Goal: find the pressure that gives Mg (hcp) a basal-plane product of resistivity and mean free path of 9.797 ×10⁻¹⁶ Ω m², to within 0.001 ×10⁻¹⁶ Ω m². Each run is a PBE calculation in SIESTA. The available settings are 0, 0.5, 1 and 1.5 GPa. No other settings can be run.

We start at 0.5 GPa. The result is 9.795 ×10⁻¹⁶ Ω m². That is too low. We need a second point to see the trend and choose 0 GPa. The result is 9.718 ×10⁻¹⁶ Ω m². The last step went the wrong way. We go to the other side, to 1 GPa, and get 9.797 ×10⁻¹⁶ Ω m². This lies within the tolerance of the target. The search took three runs.

All runs described above are listed here in order.

| pressure (GPa) | basal-plane product of resistivity and mean free path (×10⁻¹⁶ Ω m²) |
|---|---|
| 0.5 | 9.795 |
| 0 | 9.718 |
| 1 | 9.797 |